We look for the pressure at which SrHfAl2O6 (P4/mmm) has a lattice parameter a of 3.62 Å, within 0.01 Å, using PBEsol calculations in the unnamed code. Calculations are available only at the following settings: 0, 5, 10 and 15 GPa.

The search begins at 0 GPa, with a result of 3.67 Å. The value so far is too high. Since pressure usually shortens the lattice parameters, the next run moves to 10 GPa, which gives 3.62 Å. That falls within the tolerance, which ends the search. It took two runs in total.